# Which of the crystals that contain boron has the wanted effective hole mass?

Using LDA in GPAW 26.7.0, we calculate the effective hole mass of 15 crystals that contain boron one at a time until one reaches 0.802 mₑ, within 0.050 mₑ. The structures come from an earlier relaxation with r2SCAN. Previous calculations supply the band gap for all candidates, which the table shows.

| candidate | band gap (eV) |
|---|---|
| Ca3LiMgB3N6 (R-3m) | 2.0 |
| AlB2PN2 (I-4m2) | 1.1 |
| MgCdB4H16 (Cmm2) | 4.2 |
| ZrBN2Cl (I-4m2) | 2.5 |
| Zn2AgBO4 (I-42m) | 0.4 |
| InAg2BSe4 (I-4) | 0.3 |
| LiMg4B3N6 (Im-3m) | 1.3 |
| Ca2LiMg2B3N6 (Fmmm) | 1.9 |
| GaB5As6 (Pmm2) | 0.3 |
| B2PN (P-4m2) | 1.1 |
| AlBN2 (Pca2_1) | 4.5 |
| AlGaInBP4 (Pm) | 0.6 |
| GaBP2 (R3m) | 0.4 |
| InBO3 (R-3c) | 2.8 |
| AlBP2 (P3m1) | 0.5 |

Earlier results for crystals that contain boron show that those with a larger band gap mostly have a larger effective hole mass. We use this to guide the choice.

We start with InBO3, whose effective hole mass comes out at 1.522 mₑ.

We need a lower value, so we choose AlB2PN2, with a smaller band gap of 1.1 eV. Its result is 0.393 mₑ.

We fit a straight line to the last two results and read off a band gap of about 1.7 eV. Next is Ca2LiMg2B3N6, whose band gap of 1.9 eV is closest. It gives 0.805 mₑ.

That value matches the target, 0.802 mₑ, and the search ends after three runs.